### Finding the thickness of a film with (110) faces that gives GaAs (zinc blende) a chosen electron affinity

We look for the thickness of a film with (110) faces at which the electron affinity of GaAs (zinc blende) reaches 3.47 eV within 0.02 eV, and answer this with HSE06@PBE calculations in GPAW 26.7.0. The calculations start from crystal structures relaxed with PBE. The available settings are 4.1, 8.2, 12.2 and 16.3 Å, and no others.

We start at 16.3 Å and obtain 3.94 eV. A first result above the target at the outermost setting leaves only one direction open. The search therefore turns to 8.2 Å and finds 3.66 eV. The direction is right, but the step is too short. At 4.1 Å, further along, the result is 3.48 eV. This value, 3.48 eV at 4.1 Å, falls within the tolerance, so three runs suffice to reach 3.47 eV.